We search 12 crystals of three elements for a band gap of 4.568 eV, within 0.100 eV, using PBE0 calculations in the unnamed code, one candidate after another. Before these calculations, the structures had been relaxed with another method, PBE+D3(BJ).

For every candidate, the mean atomic mass is already available:

```
candidate        mean atomic mass (u)
In2SeS (P-3m1)                  85.17
VBrCl (Cm)                      55.43
In2SeS (R3m)                    85.17
AgSbCl4 (C2/m)                  61.91
WMoO4 (P-3m1)                   57.30
SnSeS (P2/m)                    76.58
W2Te3Se (P3m1)                 138.24
V2Mo2O11 (R-3m)                 31.32
ZrHfS4 (C2/m)                   66.33
W2SeS3 (Cm)                     90.47
GeSnF8 (C2/m)                   34.33
GePbF8 (C2/m)                   43.18
```

Earlier results for crystals of three elements show that those with a higher mean atomic mass mostly have a smaller band gap, and this guides the choice.

1. As a first candidate, AgSbCl4 gives 3.591 eV.
2. The result is too low, so the search moves to a lower mean atomic mass. For GePbF8, with 43.18 u, the value is 4.600 eV.

The search among the candidates therefore ends with this crystal, whose result lies within the tolerance.